The task is to find, among 16 crystals of space group I4/m that contain oxygen, a crystal with a minimum direct gap of 2.1 eV, to within 0.1 eV, calculating one candidate at a time with LDA in VASP 6.6.1. To start with, this is the volume per atom of each candidate from earlier calculations:

```
candidate	volume per atom (Å³)
Ba2CaMoO6	14.07
ZrTiPb2O6	12.62
Ca2TaSbO6	13.15
Ca2TiSnO6	11.49
Sr2TaBiO6	14.29
Sr2HfTiO6	12.29
TaPb2BiO6	14.48
Sr2HfSnO6	13.00
Sr2CdWO6	13.17
TiSnPb2O6	12.42
Sr2ZrHfO6	13.25
Mg2ZrSnS2O4	14.76
Sr2ZrHfS2O4	16.34
Ca2TaAlO6	10.78
Sr2MgWO6	11.94
ZrSnPb2S2O4	16.32
```

Among earlier results for crystals of space group I4/m that contain oxygen, those with a larger volume per atom mostly have a smaller minimum direct gap, so that is what guides the choice here.

First up is Ca2TaSbO6, which gives 1.4 eV. Since that is too low, Sr2MgWO6, with a smaller volume per atom of 11.94 Å³, is next. Result: 3.0 eV. Drawing a straight line through the last two points, the target should sit near a volume per atom of 12.62 Å³. The closest remaining candidate is ZrTiPb2O6, at 12.62 Å³, which gives 2.1 eV. So the search stops here, since this crystal is the one we were after, found after three runs.